The question here is at which thickness of a film with (110) faces the ionisation energy of GaAs (zinc blende) comes within 0.004 eV of 4.885 eV. I answered it with PBE calculations in VASP. Only the settings 6.1, 10.2, 14.3 and 18.4 Å are open to calculation here.

The first run, at 18.4 Å, gives 4.878 eV. At the extreme setting used first, the result was too low. I therefore turned to the remaining side and ran 14.3 Å, which gives 4.887 eV. With this result the search is finished, after two runs in total.